### Searching among crystals that contain silver for a chosen longitudinal speed of sound

The aim is to find which of 10 crystals that contain silver has a longitudinal speed of sound of 3.35 km/s, within 0.10 km/s. The longitudinal speed of sound is calculated for one candidate at a time, with PBEsol in VASP. The volume per atom of each candidate is known from earlier calculations. The following table lists these values.

| candidate | volume per atom (Å³) |
|---|---|
| AlAg (R-3m) | 16.165 |
| ScAl2Ag3O6 (C2/m) | 11.755 |
| Ag2Pt3 (C2/m) | 15.544 |
| NaTa2AgO6 (Amm2) | 12.335 |
| Zn2AgBO4 (I-42m) | 10.371 |
| AlAg (WC type) | 16.173 |
| Cs2InAgF6 (Fm-3m) | 18.306 |
| Mg2Ag (I4/mmm) | 19.105 |
| InTlAg2I4 (I422) | 31.588 |
| Mg2NiAgSb2 (P-4m2) | 20.229 |

For crystals that contain silver, earlier results link volume per atom and longitudinal speed of sound. Those with a larger volume per atom mostly have a lower longitudinal speed of sound. This relation guides the choice.

The first candidate is ScAl2Ag3O6. Its longitudinal speed of sound comes out as 6.14 km/s. The result is above the target. The next candidate, Mg2NiAgSb2, has a larger volume per atom of 20.229 Å³ and gives 4.54 km/s. Since the result lies above the target, a crystal with a larger volume per atom is taken next: InTlAg2I4, at 31.588 Å³, which gives 2.29 km/s. The search ended after three runs without a match. The results so far and the rule that guided the search place the wanted crystal at a volume per atom between 20.229 Å³ and 31.588 Å³. None of the untried candidates has a volume per atom in that interval. The closest result was that of InTlAg2I4, at 2.29 km/s.